The target is a mean nearest-neighbour distance of 3.2300 Å for Cs2SnPbI6 (P4/m), within 0.0020 Å. I varied the biaxial strain in the (001) plane and calculated each setting with PBEsol in GPAW. At the moment the only settings I can compute are -3, -2, -1 and 0 %.

Starting at 0 %, I got 3.2703 Å. The current value is too high. The relevant fact here is that stretching a crystal usually moves its atoms apart. Following it, the next setting is -2 %. That run gives 3.2433 Å.

Drawing a straight line through the last two points puts the target near -3.0 %. The nearest setting I can use is -3 %. It gives 3.2304 Å. That is close enough to the target of 3.2300 Å, and I stopped there.